The goal is an elastic constant C44 of 8.09 GPa, with a tolerance of 2.00 GPa. We go through 9 crystals that contain gallium one at a time and calculate the elastic constant C44 with MACE-MPA-0+D3(BJ) in MACE 0.3.16. The table below collects the mean nearest-neighbour distance of the candidates from earlier calculations.

```
candidate          mean nearest-neighbour distance (Å)
Lu3GaO6 (R3)                                     2.078
GaInTeSe (P-3m1)                                 2.631
Ga3In5S8 (P3m1)                                  2.471
Sc2GaInO6 (P-3m1)                                2.068
ScGa3O6 (R-3)                                    1.952
Ba2TaGaN4 (P4mm)                                 2.153
AlGaAu2O4 (R-3m)                                 2.007
YGaN2 (P-4m2)                                    2.073
Ga2In3As3P2 (R3m)                                2.493
```

For crystals that contain gallium, earlier results indicate that the mean nearest-neighbour distance and the elastic constant C44 mostly move in opposite directions. The search therefore picks candidates by their mean nearest-neighbour distance.

We start with Ga2In3As3P2, which gives 21.64 GPa. The result lies above the target. We move to a larger mean nearest-neighbour distance and take GaInTeSe (2.631 Å), which yields 8.08 GPa. The search therefore ends with this crystal as the one sought.